Tuning the density of GeSnO4 (Cmmm) by pressure

Search over pressure for GeSnO4 (Cmmm). Target density: 6.71 g/cm³ within 0.01 g/cm³. Each run is a rigid-ion Morse calculation in LAMMPS. The available settings are 0, 2.5, 5 and 7.5 GPa. No others can be run.

The first run is at 0 GPa. It gives 6.64 g/cm³. Current value: too low. Since pressure raises the density, the search moves toward 2.5 GPa. The run at 2.5 GPa gives 6.71 g/cm³. This lies within the tolerance. The search ends.